# Finding the pressure that gives TaB2 (P6/mmm) a chosen lattice parameter a

The question here is at which pressure the lattice parameter a of TaB2 (P6/mmm) reaches 3.067 Å, within 0.001 Å. We answer it with r2SCAN calculations in the unnamed plane-wave code. Keep in mind that runs are possible only at 0, 2, 4 and 8 GPa, and at no other setting.

At 0 GPa, our first calculation comes out at 3.089 Å. Here the physics tells us where to go: pressure usually shortens the lattice parameters. Our value is too high, so we step to 2 GPa and get 3.083 Å. From the last two runs, a linear estimate says about 7.3 GPa. We go to 8 GPa, as close as we can get, and the result is 3.067 Å. That falls within the tolerance, so we are done.